The aim is to find, among 9 crystals of space group Pnc2 that contain oxygen, a crystal whose mean nearest-neighbour distance is within 0.006 Å of 1.990 Å. Each candidate is calculated in turn with PBEsol in VASP. Each candidate's mean atomic mass, already known, is listed in the table.

```
candidate	mean atomic mass (u)
TaAlO4	45.3
ZrHfO4	55.6
HfTiO4	48.4
WMoO4	57.3
HfSnO4	60.2
TiVO4	27.1
TaNbAl2O8	38.0
TiGeO4	30.7
TiWO4	49.3
```

Earlier results for crystals of space group Pnc2 that contain oxygen show that those with a higher mean atomic mass mostly have a larger mean nearest-neighbour distance, which guides the choice. First, TiGeO4 is calculated, giving 1.869 Å. Being too low, the result calls for a higher mean atomic mass. TiWO4, with 49.3 u, gives 1.944 Å. A higher mean atomic mass should raise the result, so WMoO4 (57.3 u) is calculated next, giving 1.991 Å. This result is within tolerance of the target, so this is the crystal sought.